Choosing the pressure that gives Li2Mg2CO (R3m) a target lattice parameter a

At which pressure does Li2Mg2CO (R3m) reach a lattice parameter a of 3.589 Å, within 0.003 Å? This is answered with MACE-MPA-0+D3(BJ) calculations in MACE 0.3.16. Only the settings 0, 1.5, 3, 4.5 and 6 GPa are available for calculation.

Starting at 0 GPa, the result is 3.632 Å.

The search has so far given a value that is too high. We used the fact that pressure usually shortens the lattice parameters to choose the next setting. That setting is 3 GPa. The result is 3.601 Å.

A straight line through the last two runs reaches the target at about 4.2 GPa. The nearest available setting is 4.5 GPa, which gives 3.587 Å.

This result matches the target of 3.589 Å within the tolerance. The search ends here, after three runs.

The table below summarizes the runs described above in their original sequence.

```
pressure (GPa)	a (Å)
0	3.632
3	3.601
4.5	3.587
```